The task is to find a biaxial strain in the (111) plane for CaF2 (fluorite). At that biaxial strain in the (111) plane, the density should be 3.041 g/cm³, within 0.005 g/cm³. Calculations with PBE+D3 in CP2K answer this. The settings at which a calculation may be performed are restricted to -1, 0, +1 and +2 %.

The first result is 3.103 g/cm³. It comes from the run at 0 %.

So far the result was too high. It is known that stretching a crystal usually lowers its density. That pointed to +2 % as the next setting. The run gave 3.038 g/cm³.

The target is 3.041 g/cm³, and this is within the tolerance. We stop here.

An interpolation between the runs gives a setting of about +1.91 % for exactly 3.041 g/cm³.